The aim is to find the biaxial strain in the (0001) plane at which NbWMo2Se8 (P3m1) has a density of 7.70 g/cm³, to within 0.02 g/cm³. I use PBE+D3(BJ) in VASP. I can run calculations only at the following settings: -3, -2, -1 and 0 %.

Run one, at 0 %: 7.58 g/cm³. So far the result is too low. Because stretching a crystal usually lowers its density, the next run used -1 %. It gives 7.71 g/cm³. It matches the target of 7.70 g/cm³ within the tolerance. Search complete.